Screening crystals of space group I-4 that contain oxygen for a target elastic constant C12

Candidates come from a set of 9 crystals of space group I-4 that contain oxygen, and SevenNet-l3i5 calculations in SevenNet give the elastic constant C12 of each in turn until one reaches 158.0 GPa, within 7.0 GPa. For each candidate, earlier calculations supply the formation energy, shown in the table that follows.

```
candidate   formation energy (eV/atom)
HfGe2SnO8                       −2.050
YNbSi2O8                        −2.797
YMg4NbO8                        −2.642
GeCO4                           −1.277
YNbGe2O8                        −2.282
LaScTa2O8                       −3.135
ZrHfTiGeO8                      −2.893
Hf2SiGeO8                       −2.850
ScSbO4                          −2.073
```

For crystals of space group I-4 that contain oxygen, earlier results indicate that the formation energy and the elastic constant C12 mostly move in opposite directions. The search therefore picks candidates by their formation energy.

1. The first candidate is GeCO4, with an elastic constant C12 of −2.0 GPa.
2. The result lies below the target. We move to a lower formation energy and take YMg4NbO8 (−2.642 eV/atom), which yields 69.8 GPa.
3. Since the value is too low, the next choice is LaScTa2O8, with a lower formation energy of −3.135 eV/atom. The calculation returns 159.8 GPa.

The search therefore ends with this crystal as the one sought.